The candidates are 9 crystals that contain aluminium, and the target is a Young's modulus of 123 GPa, within 10 GPa. Calculations with PBEsol in VASP 6.6.1 treat them one at a time. Earlier calculations provide the formation energy of all candidates, as summarized below.

| candidate | structure | formation energy (eV/atom) |
|---|---|---|
| LuAl2BiO6 | Fm-3m | -2.70 |
| MgAl2O4 | Imma | -3.05 |
| AlInO3 | R3c | -2.36 |
| Sc2AlCo | P4/mmm | -0.42 |
| MgZnAl4Te8 | F-43m | -0.43 |
| Li2AlGaSe4 | I-4 | -0.97 |
| MgAlHC | P4/mmm | 0.10 |
| TiAlIr | I4mm | -0.74 |
| YAlAs2 | P4/mmm | -0.73 |

Within crystals that contain aluminium, those with a higher formation energy have mostly shown a lower Young's modulus in earlier results, and the selection follows this rule.

1. Calculation starts with LuAl2BiO6, whose Young's modulus comes out at 337 GPa.
2. Since the result exceeds the target, the next choice is Sc2AlCo, whose formation energy of -0.42 eV/atom is higher. It yields 125 GPa.

The search therefore ends here, with this crystal as the one sought.